Finding the number of layers that gives GeSe (Pnma) a chosen band gap

The aim is to find the number of layers that brings the band gap of GeSe (Pnma) to 1.253 eV within 0.010 eV. We calculate this with r2SCAN+rVV10 in VASP 6.6.1. The calculations start from structures relaxed with rev-vdW-DF2. We compute this quantity only at 1, 2, 3 and 4 layers.

We start at 3 layers and obtain 1.084 eV. This is too low, and a single run does not show which way to go, so we add a second run at 1 layer, which gives 1.259 eV. The result meets the tolerance, and no further runs are needed.